Which biaxial strain in the (100) plane gives PtW (Pmma) a Fermi velocity of 4.06 ×10⁵ m/s, within 0.01 ×10⁵ m/s? Runs with PBE in CP2K 2026.2 are carried out until this is settled. Calculations can be carried out only at the following settings: -3, -2, -1 and 0 %.

The run at −3 % serves as a starting point and gives 4.11 ×10⁵ m/s. An initial value above the target, obtained at the limit of the range, left settings on only one side to try. Next was −1 %: 3.99 ×10⁵ m/s. According to a straight line through the last two points, the target lies at roughly −2.2 %. At −2 %, the nearest available setting, the value is 4.06 ×10⁵ m/s. The result falls within the tolerance, and the search stops after three runs.